# A crystal with the wanted elastic constant C13 among crystals that contain zirconium

I looked for an elastic constant C13 of 58.1 GPa, within 4.0 GPa, among 10 crystals that contain zirconium. Each candidate was calculated in turn, using PET-OMat-S in UPET.

Here is the formation energy of each candidate from earlier calculations.

```
candidate          formation energy (eV/atom)
ZrHfFe4 (P-6m2)                        -0.286
ZrRuC (P-62m)                          -0.311
ZrV2C3 (I4/mmm)                        -0.467
ZrHf (WC type)                          0.003
ZrHfN2 (P4/mmm)                        -1.809
BaZrGa6 (P4/mmm)                       -0.253
Zr2Ti2VN5 (R3m)                        -1.591
ZrAl3 (I4/mmm)                         -0.475
ZrSi3Ge2N8 (R-3m)                      -0.609
ZrTaSiC (R3m)                          -0.587
```

I chose by formation energy. In earlier results for crystals that contain zirconium, crystals with a higher formation energy mostly have a lower elastic constant C13.

ZrTaSiC came first, with a result of 123.4 GPa. The result was above the target. So I went to a higher formation energy and chose ZrHf (0.003 eV/atom). That gave 60.2 GPa. That matches 58.1 GPa within the tolerance. This is the one. It took two runs.